The biaxial strain in the (100) plane at which KLaRu2O6 (P4/mmm) reaches a target density

The aim is to find the biaxial strain in the (100) plane at which the density of KLaRu2O6 (P4/mmm) reaches 6.47 g/cm³, to within 0.01 g/cm³. This is determined from calculations with SevenNet-l3i5 in SevenNet. Results can only be obtained for -3, -2, -1 and 0 %.

The search begins at 0 %, which gives 6.25 g/cm³. At this stage the result is too low. It is known that stretching a crystal usually lowers its density, so the search moved to -1 %, which gave 6.32 g/cm³. The last two runs, joined by a straight line, reach the target at approximately -3.1 %. The next run is therefore at -3 %, which gives 6.47 g/cm³. As this is within the tolerance around the target, the search ends.